### Searching over the biaxial strain in its plane for a wanted ionisation energy in CrAsS4 (single layer)

The target for CrAsS4 (single layer) is an ionisation energy of 6.370 eV, within 0.006 eV. The setting to find is the biaxial strain in its plane, and r2SCAN calculations in VASP are used for it. Keep in mind that runs are restricted to 0, +0.75, +1.5 and +2.25 %.

At +2.25 %, the result is 6.413 eV.

Too high on the first run, at the edge of the range. Only one direction is left to search. With +1.5 %, the result is 6.373 eV. Close enough to the target of 6.370 eV. The search ends after two runs.